For SnSe (rock salt), we vary the share of Se replaced by S until the lattice parameter a matches 5.908 Å within 0.010 Å. All runs use SevenNet-0 in SevenNet. The available settings are limited to 0, 25, 50, 75 and 100 %.

The search begins at 0 %, which gives 6.058 Å.

Because the first run already sits at the end of the available range and its result is too high, the search continues on the one remaining side with 50 %, which yields 5.957 Å.

A linear estimate from the last two runs places the target near 74 %. We run the closest available setting, 75 %, and obtain 5.905 Å.

The search therefore ends after three runs, since the result falls within the tolerance.